This section seeks, among 14 crystals that contain gold, a crystal whose maximum atomic spin moment equals 1.80 μB to within 0.10 μB, with each candidate calculated in turn using PBEsol as implemented in SIESTA.

Previous calculations supply the density of states near the Fermi level of all candidates considered here, which are listed in the following table.

```
candidate           DOS within 0.2 eV of the Fermi level (states/eV per atom)
MnAu (CsCl type)                                                          0.6
Fe2CoAu (Pmmm)                                                            0.7
FeCo2Au4 (R-3m)                                                           1.1
Ni3Au (R-3m)                                                              1.5
MnZn2Au (P4/mmm)                                                          0.4
Co3Au3Ru2 (P4mm)                                                          1.2
MnAu2Sn (Heusler)                                                         0.3
CrAu7 (Fm-3m)                                                             0.3
CoAu2Pd3Sn2 (Pmm2)                                                        0.7
MnAu4 (I4/m)                                                              0.3
TiAu2 (I4/mmm)                                                            0.6
Au7Mo (Fm-3m)                                                             0.5
NiAu (R-3m)                                                               1.3
CoCuAu (P3m1)                                                             0.9
```

The choice of candidates is guided by earlier results for crystals that contain gold, in which the maximum atomic spin moment is mostly smaller where the density of states near the Fermi level is higher.

For the first candidate, MnAu2Sn, the result is 4.00 μB. The result is too high, so a candidate with a higher density of states near the Fermi level is needed, and FeCo2Au4, at 1.1 states/eV per atom, gives 2.87 μB. With the value too high, the next choice is Ni3Au, which has a higher density of states near the Fermi level of 1.5 states/eV per atom and gives 0.67 μB. Drawing a straight line through the two most recent results places the target near a density of states near the Fermi level of 1.3 states/eV per atom, so NiAu, the closest of those left at 1.3 states/eV per atom, is calculated next and yields 0.46 μB. The outcome for NiAu goes against the rule of thumb, since it lies further from the target, and so the density of states near the Fermi level cannot be all that matters. The search carries on. With the value too low, the next choice is Co3Au3Ru2, which has a lower density of states near the Fermi level of 1.2 states/eV per atom and gives 1.77 μB. With this result, the crystal in question is identified as the one that was sought, after five runs in total.